## The volume per atom of Al3InBi3As (Cm) as a function of biaxial strain in the (001) plane

We look for the biaxial strain in the (001) plane that brings the volume per atom of Al3InBi3As (Cm) to 30.3 Å³, to within 0.1 Å³, calculating with PBEsol in VASP. Only the settings -2.4, -1.2, 0, +1.2 and +2.4 % were available for the calculations.

Starting with 0 %, we get 30.7 Å³. The value so far is too high. Since stretching a crystal usually gives it more volume, the next setting should lie on the side that corrects this, so we try −2.4 %, which gives 30.0 Å³. A straight line through the last two runs reaches the target at about −1.4 %. The nearest available setting is −1.2 %, which gives 30.3 Å³. Since the result now agrees with the target within the tolerance, no further runs are needed.